Among 10 crystals with the cubic Laves structure, we look for one with an elastic constant C11 of 93.38 GPa, to within 7.00 GPa. Each candidate is calculated in turn with PBE, using the unnamed plane-wave code. Earlier calculations give the volume per atom of each candidate, as listed below.

```
candidate  volume per atom (Å³)
ZrZn2                     16.85
V2W                       14.27
HfZn2                     16.54
SrAl2                     23.73
YAl2                      20.36
NbZn2                     15.08
V2Mo                      14.34
TaZn2                     14.93
ZrV2                      16.56
TaV2                      15.12
```

In earlier results for crystals with the cubic Laves structure, the volume per atom and the elastic constant C11 mostly move in opposite directions: a larger volume per atom tends to come with a lower elastic constant C11. This informs which candidate we take.

1. For V2W, the first candidate, the elastic constant C11 is 368.45 GPa.
2. We are above the target, so we move to a larger volume per atom and take SrAl2 (23.73 Å³). The result is 94.84 GPa.

With this crystal the target of 93.38 GPa is met, and the search ends after two runs.